The target is a density of 6.245 g/cm³ for Ba2SnO4 (I4/mmm), within 0.010 g/cm³. The setting to vary is the biaxial strain in the (001) plane. Each run uses PET-OMat-S in UPET 0.3.1. The choice of setting is limited to -1.6, -0.8, 0, +0.8 and +1.6 %.

We begin at −1.6 % and get 6.473 g/cm³.

The current value is too high. Physics tells us that stretching a crystal usually lowers its density. This points to −0.8 %, which gives 6.407 g/cm³.

A linear estimate from the last two runs gives about +1.16 %. The closest setting we can use is +0.8 %. The result is 6.275 g/cm³.

The last step helped, but more is needed. So the next run is at +1.6 %. It gives 6.211 g/cm³.

No available setting hits 6.245 g/cm³. It lies between the results for +0.8 % and +1.6 %, and both are outside the tolerance. The best is +0.8 %, with 6.275 g/cm³. A straight line between the two results gives about +1.18 %.